Finding a target minimum direct gap in crystals of space group R-3 that contain oxygen

This search covers 10 crystals of space group R-3 that contain oxygen. The target is a minimum direct gap of 4.6 eV, within 0.1 eV, and each candidate gets its own mBJ run in VASP 6.6.1. The relaxed structures come from PBE. For all candidates, the mean atomic mass is known in advance:

| candidate | mean atomic mass (u) |
|---|---|
| CaSnB2O6 | 28 |
| MgSnB2O6 | 26 |
| ZnGeO3 | 37 |
| AlCoO3 | 27 |
| Li16Sb2N8O | 18 |
| Al2O3 | 20 |
| GePbB2O6 | 40 |
| LiBiO3 | 53 |
| Tl6SeO6 | 108 |
| ZnSnO3 | 46 |

Earlier results show a trend for crystals of space group R-3 that contain oxygen. A higher mean atomic mass usually comes with a smaller minimum direct gap. We choose candidates with this in mind.

First candidate: ZnSnO3, with 3.1 eV. This is too low, so we pick a crystal with a lower mean atomic mass: Al2O3, at 20 u. It gives 7.5 eV. The linear estimate is a mean atomic mass of about 37 u. The closest remaining candidate is ZnGeO3, at 37 u, which gives 4.2 eV. Since the result is too low, the next candidate has a lower mean atomic mass: CaSnB2O6, at 28 u, giving 5.6 eV. Across four runs, the search did not reach its goal. The data and the guiding rule place the wanted mean atomic mass between 28 u and 37 u. There is no untried candidate in that interval. The nearest value was 4.2 eV, for ZnGeO3.